Reaching a chosen volume per atom in TiAl (P4/mmm) by adjusting pressure

Our aim is to tune the pressure until the volume per atom of TiAl (P4/mmm) equals 13.48 Å³ within 0.20 Å³, with every step computed using PBE in the unnamed plane-wave code. The settings available for the runs are limited to -2, -1, 0, 0.9, 2.1, 4.5, 9, 15, 22.5 and 30 GPa.

The first run, at 0 GPa, gives 16.25 Å³. The result up to this point is too high. It is known that pressure lowers the volume per atom, so the setting has to be shifted accordingly, and with 0.9 GPa the calculation gives 16.11 Å³. A linear estimate from the last two runs places the target at roughly 17.81 GPa, so the next run is at the nearest available setting, 15 GPa. It gives 14.58 Å³.

The linear estimate based on the two most recent runs is about 25.14 GPa. Since 22.5 GPa is the nearest setting available, we calculate there and find 13.99 Å³. From the last two points, a straight line hits the target at about 28.98 GPa. Running at 30 GPa, as close as the settings allow, yields 13.49 Å³. That is within the tolerance around the target of 13.48 Å³, which brings the search to an end.

The following table brings together all of these runs and keeps them in the order in which they were made.

| pressure (GPa) | volume per atom (Å³) |
|---|---|
| 0 | 16.25 |
| 0.9 | 16.11 |
| 15 | 14.58 |
| 22.5 | 13.99 |
| 30 | 13.49 |